Which of 9 point defects in crystals that contain magnesium reaches a substitution energy of 3.170 eV, within 0.100 eV? We answer this with PET-OMat-S in UPET 0.3.1, calculating one candidate at a time. Earlier calculations give the change in volume per atom of each candidate, listed below.

| candidate | crystal structure | defect | change in volume (%) |
|---|---|---|---|
| Mg4SiGe | P4/mmm | Cu-doped, cell of 24 atoms | −1.930 |
| MgCd2Hg2Te5 | I-4m2 | Sb-doped, cell of 30 atoms | 0.006 |
| BaMg2 | P6_3/mmc | Sr-doped, cell of 36 atoms | −0.651 |
| Mg2SiSnN4 | I-4 | Al-doped, cell of 32 atoms | −1.928 |
| MgNi3C | Pm-3m | N-doped, cell of 35 atoms | 0.044 |
| MgSe | zinc blende | Ti-doped, cell of 54 atoms | 0.001 |
| Mg4H7F | Amm2 | Ag-doped, cell of 24 atoms | 2.623 |
| MgS | NiAs type | Ag-doped, cell of 36 atoms | 0.748 |
| LaMg3 | Fm-3m | Nd-doped, cell of 32 atoms | −0.360 |

In earlier results, point defects in crystals that contain magnesium whose change in volume per atom is larger mostly show a substitution energy that is higher. The choice of candidates relies on this.

First, we calculate N-doped MgNi3C and obtain −0.335 eV. That is too low, so the next candidate has a larger change in volume per atom: Ag-doped Mg4H7F, at 2.623 %. It gives 3.163 eV. This crystal reaches the target of 3.170 eV within the tolerance, and the search stops.